Searching among crystals of space group P1 that contain nitrogen for a prescribed lattice parameter b

Among 10 crystals of space group P1 that contain nitrogen, we look for one whose lattice parameter b comes to 6.14 Å within 0.03 Å, calculating the lattice parameter b with LDA in SIESTA 5.4.2 for one candidate after another.

The candidates are listed below together with their mean atomic mass, which is known already.

```json
[
  {"candidate": "Mg4SiGe2SnN8", "mean atomic mass (u)": 31.3},
  {"candidate": "Ga6AsP3N2", "mean atomic mass (u)": 51.2},
  {"candidate": "Y2ScAl5N8", "mean atomic mass (u)": 29.4},
  {"candidate": "YSc2GaN4", "mean atomic mass (u)": 38.1},
  {"candidate": "ScAl6GaN8", "mean atomic mass (u)": 24.3},
  {"candidate": "YScAl2N4", "mean atomic mass (u)": 30.5},
  {"candidate": "YSc2InN4", "mean atomic mass (u)": 43.7},
  {"candidate": "YSc2AlN4", "mean atomic mass (u)": 32.7},
  {"candidate": "Mg4Si2GeSnN8", "mean atomic mass (u)": 28.5},
  {"candidate": "Ga6As3PN2", "mean atomic mass (u)": 58.5}
]
```

Earlier results for crystals of space group P1 that contain nitrogen show that those with a higher mean atomic mass mostly have a larger lattice parameter b as well, and this guides the choice among the candidates.

For the first candidate, Mg4Si2GeSnN8, the lattice parameter b is found to be 5.47 Å. To raise the result, a crystal with a higher mean atomic mass is chosen, namely Ga6AsP3N2 at 51.2 u, and it yields 6.25 Å. To bring the result down, a crystal with a lower mean atomic mass is chosen, namely YSc2GaN4 at 38.1 u, and it yields 6.37 Å. The result for YSc2GaN4 departs from the target, against the rule of thumb, which makes clear that the mean atomic mass is not all that counts. The search proceeds nonetheless. Since the result exceeds the target, we turn to a lower mean atomic mass and take YScAl2N4, with 30.5 u, which gives 6.15 Å. This is the crystal that was sought, and the search ends here.